Using r2SCAN+D3(BJ) in VASP, I look for the biaxial strain in the (110) plane at which GaN (zinc blende) reaches a minimum direct gap of 2.200 eV, within 0.009 eV. The settings I can compute are limited to -3, -2, -1 and 0 %.

Run one, at 0 %: 2.179 eV. My first run used the setting at one end of the range, and its result came out too low. That leaves only settings on one side, so I ran -2 % next, which gives 2.249 eV. The linear estimate from the last two runs is about -0.6 %. I run the closest setting, -1 %, and get 2.223 eV. I found no setting that works. The target of 2.200 eV lies between the results for -1 % and 0 %, which are neighbours in the list, yet both miss the tolerance. Closest: 0 %, with 2.179 eV. Linear interpolation puts the target near -0.5 %.